This search covers 8 films that contain lithium. The target is an electron affinity of 1.64 eV, within 0.10 eV, calculated with PBE+D3(BJ) in GPAW for one candidate at a time. Structural relaxation had been carried out earlier with PBEsol, not with the method of these calculations. From earlier calculations, the candidates have the following values of band gap.

\begin{tabular}{lrrr}
\hline
candidate & crystal structure & film & band gap (eV) \\
\hline
Li3AlGa2O6(010) & C2/m & 13.0 Å & 2.76 \\
Li2HCl(10-10) & R-3m & 3.8 Å & 3.57 \\
Na4Li2S3(111) & – & 11 Å, Li at the surface & 2.79 \\
LiSbS2(001) & C2/c & 8.2 Å & 0.45 \\
LiGaS2(10-10) & P-3m1 & 18.3 Å & 1.43 \\
LiF(001) & rock salt & 22.0 Å & 6.82 \\
LiInTe2(11-20) & P3m1 & 6.8 Å & 1.27 \\
LiSbTe2(11-20) & R-3m & 4.3 Å & 1.22 \\
\hline
\end{tabular}

Within films that contain lithium, earlier data show that crystals with a larger band gap mostly have a smaller electron affinity. This is used to direct the search.

The search begins with LiGaS2(10-10). Its electron affinity is calculated as 4.82 eV.

As the value is above the target, LiF(001) is tried next, having a larger band gap (6.82 eV). It yields 0.80 eV.

This is too low, so a crystal with a smaller band gap is taken next: Li2HCl(10-10), whose band gap is 3.57 eV. It gives 1.69 eV.

This matches the target of 1.64 eV within the tolerance, so the search is complete.